**A screen of sheets that contain arsenic by density of states near the Fermi level**

We looked among 11 sheets that contain arsenic for one whose density of states near the Fermi level came to 0.145 states/eV per atom, within 0.030 states/eV per atom, calculating one candidate after another with PBE+D3(BJ) in VASP 6.6.1.

The mean nearest-neighbour distance of the candidates had been calculated before, and the values appear in the table below.

| candidate | form | mean nearest-neighbour distance (Å) |
|---|---|---|
| TaAsBr | 2 layers | 2.607 |
| VAsBr | 3 layers | 2.510 |
| TaMoAs2I2 | 2 layers | 2.633 |
| AuBiAsBr | 2 layers | 2.804 |
| ScCuAsCl | single layer | 2.473 |
| W4As3Te2I3 | single layer | 2.637 |
| V2AsPS6 | 2 layers | 2.228 |
| TaAsCl | 2 layers | 2.588 |
| NbVAs2Br2 | 2 layers | 2.533 |
| Sc2Bi2As3I3 | single layer | 2.794 |
| Ga2SbAs | 3 layers | 2.659 |

Earlier results for sheets that contain arsenic showed that those with a larger mean nearest-neighbour distance mostly had a lower density of states near the Fermi level, and this guided the choice. The calculation for TaAsBr, the first candidate, gave 0.999 states/eV per atom. Too high, and the search moved to a larger mean nearest-neighbour distance, choosing AuBiAsBr (2.804 Å), which gave 0.159 states/eV per atom. This was the crystal in question, since its value lay within the tolerance of the target.